### Locating a target band gap for Sc3InN4 (Cmmm) by scanning the share of Sc replaced by Al

We determine the share of Sc replaced by Al at which the band gap of Sc3InN4 (Cmmm) reaches 1.717 eV within 0.030 eV, using G0W0@PBE calculations in VASP. All structures had previously been relaxed at the PBE level. Runs are available at 0, 33.3, 66.7 and 100 % and at no intermediate values.

Starting from 33.3 %, the result is 1.799 eV. Above target after one run, the search continues at 66.7 %, with a result of 2.619 eV.

Going back the other way to 0 % gives 1.720 eV. Agreement with the target of 1.717 eV is within the tolerance, which concludes the search after three runs.